We now ask which of 13 crystals of space group Cm that contain sulfur has a maximum zone-centre phonon frequency without LO shift of 395 cm⁻¹, within 20 cm⁻¹. The maximum zone-centre phonon frequency without LO shift is calculated with SevenNet-0+D3(BJ) in SevenNet 0.13.0, one candidate at a time. Earlier calculations provide the volume per atom of every candidate, which we collect here.

| candidate | volume per atom (Å³) |
|---|---|
| BiSb3Te3S3 | 27.931 |
| PtSn2SeS5 | 20.801 |
| In3TeSeS | 30.261 |
| Ga8Te3Se3S2 | 25.946 |
| Ge4SN4O | 14.464 |
| In3Se2S | 28.493 |
| Sn3Se4S2 | 23.913 |
| Bi3SbTe4S2 | 30.221 |
| Ga4SeS3 | 22.431 |
| W2MoSe3S3 | 18.666 |
| Hf4SN4O | 19.863 |
| ZrHf2Se4S2 | 23.224 |
| Zn5HgSe2S4 | 21.497 |

Among crystals of space group Cm that contain sulfur, a larger volume per atom has mostly gone together with a lower maximum zone-centre phonon frequency without LO shift in earlier results. This helps us decide which candidate to try next.

The first candidate is Ga4SeS3, and its maximum zone-centre phonon frequency without LO shift comes out as 324 cm⁻¹.

The result is below the target. We therefore choose a candidate with a smaller volume per atom, namely PtSn2SeS5 at 20.801 Å³, and obtain 303 cm⁻¹.

With PtSn2SeS5, the value moved away from the target rather than towards it. The volume per atom alone does not settle the question, so the search continues. Since the value is too low, the next candidate should have a smaller volume per atom. We take W2MoSe3S3, with 18.666 Å³, which gives 396 cm⁻¹.

Since this falls within the tolerance, this crystal is the answer, found after three runs.